# Finding the biaxial strain in the (0001) plane that gives Al2GaN3 (P3m1) a set volume per atom

We want the biaxial strain in the (0001) plane at which the volume per atom of Al2GaN3 (P3m1) reaches 10.82 Å³, within 0.01 Å³. PET-MAD-S 1.6 calculations in UPET answer this. Only a fixed set of settings is available: -0.5, 0, +0.5 and +1 %.

We begin with 0 %. This gives 10.74 Å³.
Our current result is too low. Because stretching a crystal usually gives it more volume, we choose +1 % next. That run gives 10.90 Å³.
We draw a straight line through the last two results. It hits the target near +0.50 %. We run at +0.5 %, the closest setting, and get 10.82 Å³.
That is close enough to 10.82 Å³, and we stop here after three runs.